Using PBE in VASP, I compute the mean nearest-neighbour distance of one candidate after another among 10 crystals of two elements until one is at 2.4838 Å to within 0.0100 Å. Known beforehand for all candidates: the mean atomic mass, as follows.

```
candidate         mean atomic mass (u)
ZrHf (WC type)                     135
CrMo2 (P-3m1)                       81
Ga3Ge2 (P4/mbm)                     71
MgZn2 (P6_3/mmc)                    52
Y3Pd4 (R-3)                         99
ZrCu (Cmcm)                         77
TaCr (Cmmm)                        116
Al3Cu2 (P-3m1)                      42
CuRh (R-3m)                         83
AgAu (R-3m)                        152
```

I go by a trend among crystals of two elements: a higher mean atomic mass usually comes with a larger mean nearest-neighbour distance.

1. Candidate 1 is Ga3Ge2. Result: 2.8226 Å.
2. To bring the value down I chose Al3Cu2, whose mean atomic mass of 42 u is lower. Its result is 2.4794 Å.

Close enough to 2.4838 Å. This is the one.